The mean nearest-neighbour distance of Ga4As3P (P-43m) depends on the share of As replaced by Sb. Using LDA in CP2K 2026.2, we search for the setting that brings it to 2.42 Å, within 0.01 Å. Each run must use one of the following settings: 0, 33.3, 66.7 and 100 %.

We begin at 66.7 % and obtain 2.46 Å.

The result exceeds the target. With only one run, the direction is not yet known, so 33.3 % is tried next, giving 2.42 Å. This result lies within the tolerance of the target, and the search ends here.